**Screening crystals that contain silicon for their volume per atom**

Which of 12 crystals that contain silicon has a volume per atom of 12.24 Å³, within 0.30 Å³? To find out, the volume per atom is calculated with PBEsol+D3 in GPAW for one candidate at a time. The known values of the mean atomic mass for all candidates are collected in the table below.

```
candidate   structure  mean atomic mass (u)
SiO2           P6_422                  20.0
Ti3Si           Fm-3m                  42.9
TiSi             Cmmm                  38.0
Mo3Si           Pm-3n                  79.0
FeSi2          P4/mmm                  37.3
NiSi2        fluorite                  38.3
Zr2AlSi          Amm2                  59.4
TaSi2          P6_422                  79.0
Ni3Si      Cu3Au type                  51.0
SiTe2       CdI2 type                  94.4
SiO2           rutile                  20.0
WSi2           I4/mmm                  80.0
```

To guide the choice, we rely on earlier results for crystals that contain silicon: in these, a higher mean atomic mass is mostly found together with a larger volume per atom. The search opens with SiO2 (rutile), which gives 7.89 Å³. The result lies below the target, and we therefore turn to a crystal with a higher mean atomic mass: Ti3Si, whose mean atomic mass is 42.9 u. It gives 14.47 Å³. The linear estimate from the last two results is a mean atomic mass of about 35.1 u. Among the remaining crystals, FeSi2, with 37.3 u, is nearest, and its value is 12.11 Å³. FeSi2 meets the target with 12.11 Å³, after three runs.